We calculate the elastic constant C12 of 9 crystals that contain chlorine one after another, with PET-OMat-S+D3(BJ) in UPET 0.3.1, until one lands within 1 GPa of 12 GPa.

Each candidate already has a calculated volume per atom. The values are these:

<table>
<tr><th>candidate</th><th>structure</th><th>volume per atom (Å³)</th></tr>
<tr><td>InAuCl4</td><td>R-3m</td><td>25.114</td></tr>
<tr><td>TiPbI3Cl3</td><td>P3</td><td>34.464</td></tr>
<tr><td>Rb2ICl</td><td>P4/mmm</td><td>36.148</td></tr>
<tr><td>Ca3BiCl3</td><td>Pm-3m</td><td>30.401</td></tr>
<tr><td>LiInCl4</td><td>R-3m</td><td>22.432</td></tr>
<tr><td>AlCl3</td><td>R-3c</td><td>20.023</td></tr>
<tr><td>VCl2</td><td>CdI2 type</td><td>20.847</td></tr>
<tr><td>Cs2NaAlCl6</td><td>Fm-3m</td><td>27.047</td></tr>
<tr><td>Cs4MnAs2Cl12</td><td>R-3m</td><td>29.362</td></tr>
</table>

For crystals that contain chlorine, earlier results link a larger volume per atom to a lower elastic constant C12 in most cases. The search uses this to pick candidates. The candidate VCl2 goes first and gives 10 GPa. Since the value is too low, we choose AlCl3, whose volume per atom is smaller at 20.023 Å³. Its result is 12 GPa. The value falls within the tolerance, which makes this the crystal the search looks for.